# How the strain along [001] under uniaxial stress sets the volume per atom of LaScTa2O8 (Cm)

In this example, the question is at which strain along [001] under uniaxial stress the volume per atom of LaScTa2O8 (Cm) reaches 13.988 Å³, within 0.010 Å³. To answer it, we run calculations with SevenNet-0 in SevenNet 0.13.0. For this question, the allowed settings are -1.5, -0.75, 0, +0.75 and +1.5 %. A run at any other setting is not possible.

As a first run, we take -1.5 %. This gives 13.760 Å³. So far the value is too low. Since stretching a crystal usually gives it more volume, the next setting should lie on the side this points to, so we try 0 %. It gives 13.881 Å³. Next, we draw a straight line through the last two points. It meets the target near +1.33 %, so we run at +1.5 %, the closest setting, and get 13.992 Å³. Since this lies within the tolerance, no further runs are needed.